## Finding a crystal with a chosen maximum zone-centre phonon frequency without LO shift among crystals that contain bromine

Which of 9 crystals that contain bromine has a maximum zone-centre phonon frequency without LO shift of 284.3 cm⁻¹, within 5.0 cm⁻¹? We calculate the maximum zone-centre phonon frequency without LO shift with PBEsol in Quantum ESPRESSO, one candidate after another. The table below collects the volume per atom of every candidate from earlier calculations.

| candidate | volume per atom (Å³) |
|---|---|
| SrBrF (P4/nmm) | 21.201 |
| CaBr2 (rutile) | 32.685 |
| Tl2BrCl (R-3m) | 33.353 |
| RbCdBr3 (cubic perovskite) | 32.566 |
| CuBr (wurtzite) | 21.766 |
| Na2IBr (P4/mmm) | 29.754 |
| K2PtBr6 (P4/mnc) | 29.402 |
| Ca2PBr (R-3m) | 26.128 |
| Zn2BrCl3 (P-6m2) | 24.357 |

Earlier results establish a rule that holds for crystals that contain bromine: as the volume per atom rises, the maximum zone-centre phonon frequency without LO shift mostly falls. This rule steers the search. Our first calculation, for Na2IBr, gives a maximum zone-centre phonon frequency without LO shift of 168.0 cm⁻¹. We continue with SrBrF, whose volume per atom is smaller at 21.201 Å³, because the last result is too low. This yields 284.7 cm⁻¹. The result matches the target within the tolerance, which identifies this crystal as the one sought.